This entry finds the pressure at which the band gap of BaS (rock salt) reaches 3.681 eV, within 0.010 eV. Calculations with PBEsol0 in VASP supply each value. The crystal structures come from an earlier relaxation with a different method, PBEsol. Only the settings 0, 1.5, 3 and 6 GPa are available for this search.

The first run, at 1.5 GPa, gives 3.635 eV. This is below the target. One run does not show which way to move, so a second run follows at 0 GPa. It gives 3.688 eV. With this result inside the tolerance, the search concludes after two runs. An interpolation between the runs puts the exact value of 3.681 eV near 0.20 GPa.